Screening of crystals that contain titanium by density of states near the Fermi level

Sought: a crystal among 11 crystals that contain titanium whose density of states near the Fermi level is 0.33 states/eV per atom, within 0.05 states/eV per atom. The density of states near the Fermi level is obtained with PBE in ABINIT 10.8.3, for one candidate at a time. Prior to these calculations, all structures were relaxed with PBEsol.

The following table gives the known mean atomic mass of each candidate.

| candidate | structure | mean atomic mass (u) |
|---|---|---|
| TiMoSeS | P3m1 | 63.71 |
| Ti2SnC | P6_3/mmc | 56.61 |
| Ti3W | P2/m | 81.86 |
| TiTa | WC type | 114.41 |
| HfTiCN | R3m | 63.09 |
| TiNbAlC | P-6m2 | 44.94 |
| TiTaSi4 | Amm2 | 56.86 |
| Ti2AlSn | P6_3/mmc | 60.36 |
| TiTaSi4 | F222 | 56.86 |
| Ti3AlC | Pm-3m | 36.52 |
| Ti2SiGe | C2/m | 49.11 |

In the earlier results for crystals that contain titanium, the density of states near the Fermi level was mostly higher for crystals whose mean atomic mass is higher. This trend guided the order in which candidates were examined.

TiMoSeS is calculated first. A density of states near the Fermi level of 0.70 states/eV per atom is obtained.

The last value lies above the target. Moving to a lower mean atomic mass, TiNbAlC (44.94 u) is calculated, and 0.34 states/eV per atom is obtained.

The target of 0.33 states/eV per atom is matched within the tolerance by this crystal, and the search was closed after two runs.